The aim is to find the pressure at which the maximum zone-centre phonon frequency without LO shift of BaSi2 (P6/mmm) reaches 395.2 cm⁻¹, to within 2.0 cm⁻¹. Calculations with PBE in VASP are used for this. Only the following settings can be calculated: 0, 0.5, 1, 1.5 and 2 GPa.

The first run, at 0 GPa, gives 384.2 cm⁻¹. Too low at the first, end-of-range setting. That leaves settings on one side only. The next, 1 GPa, gives 418.9 cm⁻¹. A linear estimate from the last two runs puts the target near 0.32 GPa. The closest setting available, 0.5 GPa, gives 396.3 cm⁻¹. The result is close enough to the target, and no further runs are needed.

Each run mentioned above appears in the following table, earliest first.

\begin{tabular}{lr}
\hline
pressure (GPa) & max. phonon at Γ, no LO shift (cm⁻¹) \\
\hline
0 & 384.2 \\
1 & 418.9 \\
0.5 & 396.3 \\
\hline
\end{tabular}